Adjustment of pressure to meet a volume per atom specification for Au2Bi (cubic Laves)

The task is to locate the pressure at which Au2Bi (cubic Laves) reaches a volume per atom of 20.468 Å³, with a tolerance of 0.050 Å³. Calculations were done with PET-OMAD-S in UPET 0.3.1. Runs are available only at 0, 2, 4 and 6 GPa.

Starting at 0 GPa yields 20.815 Å³.

The value so far is too high. Since pressure lowers the volume per atom, the next run moves to 2 GPa, which gives 20.485 Å³.

That is within tolerance of the target, so the search stops here.